# Finding the uniaxial strain along x that gives WS2 (P6_3/mmc) the wanted volume per atom

To find out at which uniaxial strain along x the volume per atom of WS2 (P6_3/mmc) equals 17.54 Å³ within 0.03 Å³, a series of PBE+D3(BJ) runs was made in the unnamed code. The available runs cover 0, +0.6, +1.2, +1.8, +2.4 and +3 %, and nothing in between or beyond.

We start at 0 %, which gives 17.43 Å³.
So far the result is too low. We know that stretching a crystal usually gives it more volume, so the search moves to +1.8 %. That run gives 17.75 Å³.
A linear estimate from the last two runs points to about +0.62 %. We use +0.6 %, the closest setting available, and get 17.54 Å³.
This lands within the tolerance around the target of 17.54 Å³, so no further runs are needed.